Here are 12 crystals of three elements. We want one whose band gap comes to 1.8 eV, within 0.2 eV. Candidates are calculated one after another with HSE06 in VASP. Before these calculations, the structures had already been relaxed with PBEsol.

We already know the mean atomic mass of all candidates. Here it is:

| candidate | structure | mean atomic mass (u) |
|---|---|---|
| Ag3PO4 | P-43n | 52.32 |
| MgGeO3 | C2/c | 28.99 |
| GaIn5N6 | P3m1 | 60.66 |
| LiSbTe2 | C2 | 95.97 |
| Al2SbP | P-4m2 | 51.67 |
| Al5InN6 | P3m1 | 27.81 |
| ZnWSe4 | P2/c | 94.18 |
| CaBrCl | P2/m | 51.81 |
| K7NaSe4 | P-43m | 51.05 |
| Al2InP3 | I-4m2 | 43.62 |
| Na4SiO4 | P-1 | 20.45 |
| GaAuSe2 | P3m1 | 106.16 |

Earlier results for crystals of three elements show a pattern. Those with a higher mean atomic mass mostly have a smaller band gap. That helps steer the search.

The search opens with K7NaSe4. Its band gap is 3.0 eV.

That is too high, so the next candidate should have a higher mean atomic mass. The choice is Ag3PO4, whose mean atomic mass is 52.32 u. It gives 1.8 eV.

This crystal is the one the search was looking for.